### Finding the biaxial strain in the (0001) plane that gives CdGeP2 (R3m) its target in-plane stress

Goal: find the biaxial strain in the (0001) plane at which the in-plane stress of CdGeP2 (R3m) reaches 3.0 GPa, within 0.3 GPa. We run PET-OMat-S calculations in UPET 0.3.1. The only settings we can calculate are -3, -1.5, +1.5 and +3 %.

At -1.5 % the calculation returns -1.8 GPa. The value so far is too low. Since more stretching needs more tensile stress, the next run moves to +1.5 %, which gives 1.7 GPa.

A straight line through the last two runs reaches the target at about +2.6 %. The nearest available setting is +3 %, and it gives 3.2 GPa. That lies close enough to 3.0 GPa, and the search ends after three runs.